# Setting the maximum zone-centre phonon frequency without LO shift of Al3Co (P4/mmm) by varying the strain along [100] under uniaxial stress

We ask at which strain along [100] under uniaxial stress the maximum zone-centre phonon frequency without LO shift of Al3Co (P4/mmm) reaches 296 cm⁻¹, within 1 cm⁻¹. We answer this with PET-OMat-S calculations in UPET. Calculations are available only at -1.2, 0, +1.2 and +2.4 %.

The first run, at +1.2 %, gives 294 cm⁻¹. The first value is too low. To learn which way to move, we run at 0 %. This gives 297 cm⁻¹. The search is complete after two runs, as this result lies within the tolerance.